Target: a transverse strain of 0.32 % for Al2InN3 (Cmc2_1), within 0.03 %, set by strain along [001] under uniaxial stress. Runs use PET-OMat-S in UPET. Calculations are available only at -1.5, -0.75, +0.75 and +1.5 %.

The search begins at -0.75 %, giving 0.16 %. Because a crystal that is stretched in one direction usually shrinks across it, a value that is too low calls for a move to -1.5 %. That setting gives 0.33 %. This meets the target within the tolerance, and no further runs are needed.